**Tuning the band gap of B3Sb2P (P3m1) by biaxial strain in the (0001) plane**

I need the biaxial strain in the (0001) plane at which B3Sb2P (P3m1) has a band gap of 0.95 eV, with a tolerance of 0.01 eV. To find it I ran HSE06+D3(BJ) calculations in the unnamed plane-wave code at several settings. The geometries come from an earlier relaxation with PBEsol. The settings open to me are -1, 0, +1 and +2 %. Nothing in between can be run.

My first setting was 0 %, which gives 1.05 eV.
That is too high, and one run does not tell me which direction to go, so I tried −1 % next. It gives 0.95 eV.
This value is acceptable, and I stopped the search.